### Search for a specified substitution energy in point defects in crystals that contain niobium

This section identifies which of 10 point defects in crystals that contain niobium reaches a substitution energy of 2.005 eV to within 0.200 eV. Each candidate is calculated in turn with PBE+D3(BJ) in VASP 6.6.1.

Values of change in volume per atom for all candidates, known from earlier calculations, are collected in the table below.

```
candidate   crystal structure                      defect  change in volume (%)
NbWMo2S8                 P3m1  Sb-doped, cell of 36 atoms                 2.547
NbMo3S8                  Pmm2   P-doped, cell of 24 atoms                -0.477
TaNbTe2Se2              P-6m2  Ga-doped, cell of 24 atoms                 1.228
Nb2Se3S                  P3m1   N-doped, cell of 24 atoms                -1.181
NbSeS                   P-6m2  Mo-doped, cell of 24 atoms                -1.069
NbTe2                    C2/m  In-doped, cell of 27 atoms                 1.368
NbMoS4                   Pmma  Sb-doped, cell of 24 atoms                 3.043
NbWSe4                  P-6m2  In-doped, cell of 24 atoms                 3.630
NbWSe2S2                 P3m1  Sb-doped, cell of 24 atoms                 2.797
NbWSeS3                  P3m1  Zr-doped, cell of 24 atoms                 1.798
```

Earlier results for point defects in crystals that contain niobium link a larger change in volume per atom to a higher substitution energy in most cases, and the candidates are chosen accordingly.

As the first candidate, N-doped Nb2Se3S has a substitution energy of 1.409 eV. To raise the result, we select P-doped NbMo3S8, with a larger change in volume per atom of -0.477 %. Its value is 1.931 eV. The search is thus complete after two runs, with this crystal as the result.